Sought: the pressure at which Si2GeO6 (C222) has a lattice parameter a of 5.02 Å, within 0.01 Å. Calculations with rigid-ion Morse in LAMMPS. Only the settings 0, 3, 6 and 9 GPa are available for runs.

At 0 GPa: 5.10 Å. Current value: too high. Because pressure usually shortens the lattice parameters, the search moves to 6 GPa and obtains 5.02 Å. The search is complete after two runs, as this result lies within tolerance.